This part of the work searches over pressure for In2Ge2O7 (C2/m) until its minimum direct gap matches 4.348 eV to within 0.030 eV, using HSE06@PBE calculations in GPAW. The crystal structures were relaxed beforehand with PBEsol. Only 0, 5, 10 and 15 GPa are open to us as settings for the runs.

First up is the run at 0 GPa, which gives 3.761 eV. A value that is too low from the very end of the range narrows things down to one side. Our next run therefore used 5 GPa, and it returned 4.041 eV. A linear estimate from the last two runs points to about 10.5 GPa. The nearest available setting is 10 GPa, and it gives 4.249 eV. The value moved toward the target but fell short, so the next run is further along, at 15 GPa, giving 4.364 eV. With that inside the tolerance, we can stop. The search used four runs altogether.